Tuning the mean nearest-neighbour distance of TaNb5N6 (P-6m2) by pressure

Which pressure brings the mean nearest-neighbour distance of TaNb5N6 (P-6m2) to 2.2004 Å, within 0.0020 Å? PBE calculations in VASP are made at several settings to find out. The available settings are limited to 0, 5, 10 and 20 GPa.

The first run, at 0 GPa, gives 2.2117 Å.
It is known that pressure usually brings the atoms closer together. The value so far being too high, 5 GPa was chosen next and gave 2.2008 Å.
The target of 2.2004 Å is met within the tolerance, and the search is complete.